For NbO2 (I4_1/amd), which biaxial strain in the (001) plane gives a mean nearest-neighbour distance of 1.940 Å, within 0.006 Å? Each run is a PBEsol calculation in Quantum ESPRESSO. Only the following settings are available: -3, -1.5, 0, +1.5 and +3 %.

The search begins at 0 %, with a result of 2.003 Å. Because stretching a crystal usually moves its atoms apart and the current value is too high, the next setting to try is -3 %. This yields 1.943 Å. The target was 1.940 Å. This result is within the tolerance, so the search ends.